# Crystals of space group P2/m that contain oxygen: picking one by its density

Our task is to find, among 11 crystals of space group P2/m that contain oxygen, a crystal with a density of 7.4 g/cm³, within 0.1 g/cm³. Each candidate gets its own PBEsol calculation in VASP.

Here is the mean atomic mass for all the candidates, known before we begin:

```
candidate	mean atomic mass (u)
AlCd2AgO4	53
AlAgSb4O12	45
Zr3GeO8	40
HfGeSn2O8	51
HfZn4SnO8	49
Zn4GaCuO6	41
SiGeSn2O8	39
IrRu3O8	52
Cr3MoO8	32
ZrSi2GeO8	29
Hf3TiO8	59
```

If we look at earlier results for crystals of space group P2/m that contain oxygen, a higher mean atomic mass mostly comes with a higher density. We choose the next candidate with that in mind.

1. We try HfZn4SnO8 first and find 7.0 g/cm³.
2. Since we're below the target, we try IrRu3O8, with its higher mean atomic mass of 52 u. It gives 8.3 g/cm³.
3. A straight line through the last two results aims at a mean atomic mass near 50 u. So we run HfGeSn2O8, whose mean atomic mass of 51 u is the closest left, and get 7.4 g/cm³.

So HfGeSn2O8 is our answer, with 7.4 g/cm³. It takes three runs to get there.